The task here is to find the share of Te replaced by Se at which the lattice parameter a of TeO3 (Pnma) comes to 5.22 Å, within 0.01 Å. We answer it by calculation with MACE-MPA-0+D3(BJ) in MACE 0.3.16. Only a discrete set of settings can be examined here, namely 0, 25, 50, 75 and 100 %.

A first calculation at 25 % yields 5.16 Å. The value is too low. Since one run alone does not show which way to go, we make a second at 75 %, which gives 5.06 Å. The step was in the wrong direction. A run on the other side, at 0 %, gives 5.22 Å. This lies within the tolerance of the target, so the search ends after three runs.